The aim is to find, among 13 crystals that contain tellurium, one with a mean nearest-neighbour distance of 2.6675 Å (tolerance 0.0200 Å). Each candidate is calculated in turn with PBEsol+D3 in SIESTA.

Known values of the mean atomic mass for the candidates:

| candidate | structure | mean atomic mass (u) |
|---|---|---|
| GaCuTe2 | I-42d | 97.1 |
| Rb2Te | antifluorite | 99.5 |
| Cd2TeS | P-4m2 | 96.1 |
| GaInTe2 | P-6m2 | 109.9 |
| Al2TeSe | R3m | 65.1 |
| Bi2Te3 | R-3m | 160.2 |
| ZnTe | P6_3mc | 96.5 |
| Mg3Cd4Te6Se | Cm | 97.7 |
| GaAuTeSe | I2_12_12_1 | 118.3 |
| Cd2HgTe2Se | I-4m2 | 126.6 |
| Hg5TeSe4 | I-4m2 | 144.6 |
| Cd3Te2S | I-4m2 | 104.1 |
| AlGaCu2Te4 | I-4 | 91.8 |

Earlier results for crystals that contain tellurium show that those with a higher mean atomic mass mostly have a larger mean nearest-neighbour distance, which guides the choice.

Starting with GaCuTe2, the mean nearest-neighbour distance comes out as 2.5580 Å.

Too low. Next is Cd3Te2S, with the higher mean atomic mass of 104.1 u, giving 2.6414 Å.

From a straight line through the last two points, the mean atomic mass should be near 106.3 u. We choose GaInTe2, with 109.9 u, and obtain 2.6742 Å.

That is within tolerance. This crystal is the one looked for, and the search ends.